The question is at which share of S replaced by Se the density of MgSnPb4S6 (P2/m) reaches 7.456 g/cm³, within 0.040 g/cm³. This can be answered with calculations using PET-OMAD-S in UPET. Only the following settings can be run: 0, 33.3, 66.7 and 100 %.

I started at 66.7 %, which gives 7.250 g/cm³.

Since the result is too low and a single run cannot tell the direction, I checked 100 % as well. The result there is 7.483 g/cm³. That counts as a match for the target, and the search is finished after two runs.